Using SevenNet-0 in SevenNet, we looked for the biaxial strain in the (001) plane at which the volume per atom of La2YAl3O9 (Cmmm) comes to 11.140 Å³, allowing a deviation of 0.020 Å³. The available runs are restricted to 0, +1.2, +2.4 and +3.6 %, and intermediate settings were not computed.

The first run, at 0 %, gives 10.809 Å³. Given that stretching a crystal usually gives it more volume, a value that is too low points toward +2.4 %, and the run there gave 11.131 Å³. This is within the tolerance, which ends the search after two runs.